Solution: choosing the strain along [001] under uniaxial stress that gives CsAu (CsCl type) its wanted density

Problem: at which strain along [001] under uniaxial stress does the density of CsAu (CsCl type) reach 7.238 g/cm³, within 0.005 g/cm³? Calculations with PBE+D3(BJ) in GPAW answer this. The setting must be one of -3.6, -2.4, -1.2 and 0 %, as no other runs are possible.

Starting at 0 %, the result is 7.129 g/cm³. Here the value is too low. It is known that stretching a crystal usually lowers its density, so -1.2 % is chosen next. The run gives 7.163 g/cm³. A straight line through the last two runs reaches the target at about -3.8 %. The nearest available setting is -3.6 %, which gives 7.236 g/cm³. Here the result meets the target of 7.238 g/cm³ within the tolerance, and the search is finished.